Goal: a band gap of 5.04 eV (tolerance 0.01 eV) for BaClF (P4/nmm), by adjusting the pressure. Method: PBEsol in VASP. I can only run calculations at the following settings: 0, 1.5, 3 and 4.5 GPa.

At 0 GPa, the first result was 5.22 eV. Because the first result was too high at the extreme setting, only one side of the range is left to search. I took 3 GPa next and obtained 5.10 eV. A straight line through the last two runs reaches the target at about 4.5 GPa. The nearest available setting is 4.5 GPa, which gave 5.04 eV. The result lies within the tolerance of the target, so no further runs are needed.

All of the runs above are summarized in the following table, in chronological order.

| pressure (GPa) | band gap (eV) |
|---|---|
| 0 | 5.22 |
| 3 | 5.10 |
| 4.5 | 5.04 |